# Finding the strain along [001] under uniaxial stress that gives Cu (fcc) the wanted volume per atom

For Cu (fcc), I'm looking for the strain along [001] under uniaxial stress that gives a volume per atom of 11.55 Å³ ± 0.01 Å³, using r2SCAN in GPAW. Calculations were possible at -1.5, 0, +1.5 and +3 %, and at no other settings.

Starting point 0 %, result 11.58 Å³. Stretching a crystal usually gives it more volume. Given that the value is too high, -1.5 % is the sensible next setting, and it gives 11.55 Å³. That meets the target of 11.55 Å³ within the tolerance. The search is finished.